We search for the pressure that brings the mean nearest-neighbour distance of PtSe2 (CdI2 type) to 2.5229 Å, with a tolerance of 0.0006 Å. Each run uses PBE+D3(BJ) in GPAW 26.7.0. The choice of settings is limited to 0, 1, 2 and 3 GPa.

Starting at 0 GPa gives 2.5267 Å. It is known that pressure usually brings the atoms closer together. The value so far is too high, so the next run uses 2 GPa, with a result of 2.5183 Å.

A straight line through the last two runs reaches the target at about 0.9 GPa. The nearest available setting is 1 GPa, which gives 2.5225 Å. This meets the target of 2.5229 Å within the tolerance, and the search stops.